To identify a crystal with a transverse speed of sound of 1.99 km/s (tolerance 0.10 km/s) among 9 crystals of space group I4_1md, PBE calculations were run in VASP for one candidate at a time. The volume per atom of each candidate, known from earlier calculations, is listed below.

| candidate | volume per atom (Å³) |
|---|---|
| NbN | 10.937 |
| NbP | 15.969 |
| Ba2Te3 | 39.824 |
| Ba2S3 | 30.011 |
| TaSi | 17.121 |
| TaN | 10.948 |
| CaMgHN | 13.603 |
| YTaO4 | 13.456 |
| B2TeS2 | 17.070 |

Earlier results for crystals of space group I4_1md showed that those with a larger volume per atom mostly had a lower transverse speed of sound. This guided the choice of candidates.

Starting with TaN, we obtained 4.13 km/s.

The next candidate, Ba2S3, was chosen for its larger volume per atom of 30.011 Å³, because the previous value was too high. It gave 1.75 km/s.

The result was too low, so a crystal with a smaller volume per atom was chosen next: TaSi, with a volume per atom of 17.121 Å³. It gave 2.10 km/s.

No further candidate was calculated. Taken together, the results and the search rule indicated volume per atom between 17.121 Å³ and 30.011 Å³ for the wanted crystal, yet no untried candidate had a value there. Of all the results, that of TaSi came closest, with 2.10 km/s.